**Searching crystals of space group P1 for one with a wanted band gap**

The question was which of 11 crystals of space group P1 comes to a band gap of 0.76 eV, within 0.10 eV. I calculated the band gap one candidate at a time with r2SCAN+rVV10 in VASP. For the structures, I took the ones previously relaxed with r2SCAN.

The table below lists the mean atomic mass of each candidate, which was already known.

| candidate | mean atomic mass (u) |
|---|---|
| Li4AlGa3O8 | 24 |
| AlGaAsN | 46 |
| Cd2GeSnAsP3 | 73 |
| Zr3HfO8 | 48 |
| AlInPO5 | 32 |
| AlGaIn2S6 | 52 |
| AlIn3P2O10 | 37 |
| La2B4BrClO8 | 35 |
| YZn2InSi2N6 | 40 |
| SiGeSnO6 | 35 |
| Zr2HfTiO8 | 45 |

The choice was guided by earlier results for crystals of space group P1, where those with a higher mean atomic mass mostly have a smaller band gap.

For YZn2InSi2N6, the first one I calculated, the result was 2.27 eV. To bring the value down, the next candidate needed a higher mean atomic mass, so I took AlGaIn2S6 (52 u), which gave 1.96 eV. Being too high, the result pointed to a crystal with a higher mean atomic mass. That was Cd2GeSnAsP3, at 73 u, with a result of 0.73 eV. This is therefore the crystal the search was meant to find, reached after three runs.